Locating, among point defects in crystals that contain zirconium, a crystal of given change in volume per atom

The question here is which of 14 point defects in crystals that contain zirconium has a change in volume per atom of -3.0 %, to within 0.4 %. I calculated the change in volume per atom of the candidates one after another with PBE+D3(BJ), using GPAW. The following table gives the previously calculated distance to the site's neighbours for each candidate.

```
candidate   crystal structure                                                             defect  mean distance to neighbours (Å)
Zr2SeS3                  P3m1                                                           16.7% As                             2.75
ZrTiSe2S2               P-3m1                                                              25% P                             2.47
ZrTiSe4                  P2/m                    25% Bi, −1.5% biaxial strain in the (100) plane                             2.99
ZrSn3Se4S4               P3m1                                         Cl-doped, cell of 36 atoms                             2.78
ZrHfSnSe6                P3m1                                         Bi-doped, cell of 36 atoms                             3.03
ZrSnO4                  P-3m1                                          P-doped, cell of 24 atoms                             2.58
Zr2Sn2SeS7               P3m1                                         Al-doped, cell of 36 atoms                             2.45
ZrSnSe4                  P2/m  Ga-doped, −3% biaxial strain in the (100) plane, cell of 24 atoms                             2.63
ZrSe2               CdI2 type                   11.1% In, +1% biaxial strain in the (0001) plane                             2.77
ZrSeS                    P3m1                                         As-doped, cell of 27 atoms                             2.69
ZrSn3Se8                P-3m1                                          S-doped, cell of 36 atoms                             2.59
ZrTaSe4                  C2/c                                                             25% Al                             2.56
ZrHfTeSe3                  Pm                                         Nb-doped, cell of 24 atoms                             2.65
ZrHf3Se3S5                 Pm                                          I-doped, cell of 24 atoms                             2.93
```

Within point defects in crystals that contain zirconium, earlier calculations show that the change in volume per atom mostly rises together with the distance to the site's neighbours, such that a larger distance to the site's neighbours means a larger change in volume per atom. The search followed this trend.

I started the search with As-doped ZrSeS, whose change in volume per atom came out as -1.4 %. This is too high, so I turned to a crystal with a smaller distance to the site's neighbours: S-doped ZrSn3Se8, whose distance to the site's neighbours is 2.59 Å. It gave -0.4 %. For S-doped ZrSn3Se8 the value moved away from the target rather than toward it. The distance to the site's neighbours therefore does not account for everything, but I kept using it as a guide. With the result too high, I selected Al-doped Zr2Sn2SeS7, which has a smaller distance to the site's neighbours of 2.45 Å. It yielded -3.0 %. This matches the target of -3.0 % within the tolerance, so the search ended here after three runs.